Here is how I searched 14 films with (10-10) faces for a surface energy of 0.9 J/m², to within 0.1 J/m². Each candidate was calculated separately with PET-OMat-S in UPET.

The table below lists the mean nearest-neighbour distance of each candidate, which I took from earlier calculations.

| candidate | crystal structure | film | mean nearest-neighbour distance (Å) |
|---|---|---|---|
| Co3IrRu2(10-10) | P-3m1 | 9.1 Å | 2.4841 |
| NbMnAs2(10-10) | P-3m1 | 12.4 Å | 2.5208 |
| V2C(10-10) | CdI2 type | 7.5 Å | 1.9907 |
| PtTe(10-10) | NiAs type | 11.0 Å | 2.7868 |
| ZnS(10-10) | P6_3mc | 11.1 Å | 2.2688 |
| TiPdGe(10-10) | P-62m | 3.8 Å | 2.5720 |
| NiMoP2(10-10) | P6_3/mmc | 11.6 Å | 2.3155 |
| Ni2RuSi6(10-10) | P-3m1 | 13.3 Å | 2.3394 |
| Ta2C(10-10) | CdI2 type | 16.1 Å | 2.1700 |
| CrAgO2(10-10) | R-3m | 5.2 Å | 1.9409 |
| Ti2O(10-10) | CdI2 type | 10.3 Å | 2.0903 |
| NiPd5(10-10) | P-3m1 | 9.6 Å | 2.6318 |
| CoNi(10-10) | R-3m | 5.6 Å | 2.4140 |
| K3I2Br(10-10) | P-3m1 | 17.2 Å | 3.3828 |

For films with (10-10) faces, previous results suggest that a larger mean nearest-neighbour distance tends to mean a lower surface energy, and I picked candidates accordingly.

First up was PtTe(10-10), at 0.3 J/m².

That was too low. I tried NbMnAs2(10-10) next, with a mean nearest-neighbour distance of 2.5208 Å, which is smaller, and found 0.9 J/m².

So this is the crystal I was looking for, and I stopped after two runs.